A search through crystals of space group I4/mmm for a wanted density

In this section I try to find which of 10 crystals of space group I4/mmm has a density of 14.8 g/cm³ to within 0.4 g/cm³, calculating the density of one candidate after another with PET-OMat-S in UPET. Each candidate is listed below together with its mean atomic mass, which was known in advance.

```
candidate   mean atomic mass (u)
NiAgRh2                    93.10
Au5Pd3                    163.01
TmNi2B2C                   53.32
ErNi2B2C                   53.05
Sc2AlN3                    26.49
Ta2W                      181.91
Ti2AlAg                    57.65
BaO2                       56.44
Pt8Si3Ge                  143.13
Ni4Sn2BiSb                100.37
```

Among crystals of space group I4/mmm, previous results suggest that when the mean atomic mass is higher, the density is mostly higher too, so this relation was used to select candidates.

Starting with NiAgRh2, the density comes out as 10.9 g/cm³. Since the result is too low, I chose a crystal with a higher mean atomic mass next, namely Pt8Si3Ge (143.13 u), and it gives 14.8 g/cm³. Since this result lies within the tolerance, this crystal is the one being looked for, and the search was complete after two runs.